In this exercise, the biaxial strain in the (001) plane is varied until the mean nearest-neighbour distance of Si2Ge2Sn (Cm) equals 2.445 Å within 0.001 Å. The values are calculated with PBEsol using GPAW 26.7.0. Only the settings 0, +0.5, +1 and +1.5 % may be used for runs. Intermediate values are not accessible.

A first calculation at +1 % gives a value of 2.441 Å. As the value found so far is too low and stretching a crystal usually moves its atoms apart, the search continues with +1.5 %. The result at this setting is 2.445 Å. This agrees with the target within the tolerance, and the search concludes.